**Finding a crystal with a given maximum zone-centre phonon frequency without LO shift among crystals that contain oxygen**

Among 11 crystals that contain oxygen, one with a maximum zone-centre phonon frequency without LO shift of 890.25 cm⁻¹ to within 10.00 cm⁻¹ was sought. Candidates were calculated one at a time with LDA in VASP. For reference, the table below lists the mean nearest-neighbour distance of all candidates, taken from earlier calculations.

```
candidate  structure  mean nearest-neighbour distance (Å)
BaTiO3          P4mm                                2.089
BaSrZr2O6       Pmm2                                2.196
Li2TaSbO6         R3                                1.949
Sc3ZnO         Pm-3m                                2.311
NaCoO2          R-3m                                1.998
Mg4HgO5         Immm                                2.072
Li2TiMoO6        R-3                                1.914
ScInO3      P6_3/mmc                                2.064
Sr2HfTiO6       I4/m                                2.078
HfTiO4         I-4m2                                1.963
MgZn2CdO4       Pmm2                                1.974
```

Since, for crystals that contain oxygen, a larger mean nearest-neighbour distance has mostly been found together with a lower maximum zone-centre phonon frequency without LO shift, this trend served as a guide for the choice.

The first candidate is Mg4HgO5, with a calculated maximum zone-centre phonon frequency without LO shift of 612.92 cm⁻¹.

Since the value is below the target, the next choice is Li2TiMoO6, whose mean nearest-neighbour distance is smaller at 1.914 Å. The result is 886.39 cm⁻¹.

The search stops with Li2TiMoO6, which gives 886.39 cm⁻¹ and so meets the target.